## Mean nearest-neighbour distance of Ba3ZrTi2O9 (P4mm) as a function of strain along [100] under uniaxial stress

We sought the strain along [100] under uniaxial stress at which the mean nearest-neighbour distance of Ba3ZrTi2O9 (P4mm) reaches 2.1682 Å within 0.0005 Å, using MACE-MPA-0 calculations in MACE. Calculations are available only at the following settings: 0, +1, +2 and +3 %.

The search started at +2 % with a result of 2.1707 Å. It is known that stretching a crystal usually moves its atoms apart. As the value so far was too high, the search moved to 0 %, where the result was 2.1628 Å.

A straight line through the last two runs reaches the target at about +1.4 %. The nearest available setting, +1 %, gives 2.1679 Å. The result is within the tolerance, so no further runs were required.

The table below summarizes all runs described above, in chronological order.

```
strain (%),mean nearest-neighbour distance (Å)
2,2.1707
0,2.1628
1,2.1679
```